Biaxial strain in the (0001) plane as a handle on the volume per atom of Zn2TeS (P3m1)

Task: find the biaxial strain in the (0001) plane at which the volume per atom of Zn2TeS (P3m1) reaches 25.770 Å³, within 0.070 Å³. Each trial is a PET-OMat-S calculation in UPET. For this exercise, the available settings are limited to 0, +1, +2 and +3 %.

Starting at 0 %, the result is 24.810 Å³. So far the result is too low, and it is known that stretching a crystal usually gives it more volume. The search therefore continues with +2 % and obtains 25.538 Å³. Next, a linear estimate from the last two runs gives about +2.6 %, so the run is made at +3 %. It gives 25.910 Å³. In the end, neither +2 % nor +3 % gives a result within the tolerance, although 25.770 Å³ lies between their results and the two settings are neighbours. The closer one is +3 %, at 25.910 Å³. A straight line through both results hits the target near +2.6 %.